# Finding the biaxial strain in the (001) plane that gives Al3InO6 (Cm) the wanted band gap

The task is to find the biaxial strain in the (001) plane that brings the band gap of Al3InO6 (Cm) to 4.745 eV, within 0.004 eV, using HSE06@PBE in GPAW. Just so it's clear where the structures come from, they had been relaxed with PBE beforehand, not with the method used for these values. The runs available to us cover -1, -0.5, 0, +0.5 and +1 %, and nothing in between.

First we try 0 %, which gives 4.799 eV. Since the value is above the target and one run doesn't show the direction, we add a second run at +1 %, which gives 4.743 eV. That is within the tolerance, so we stop.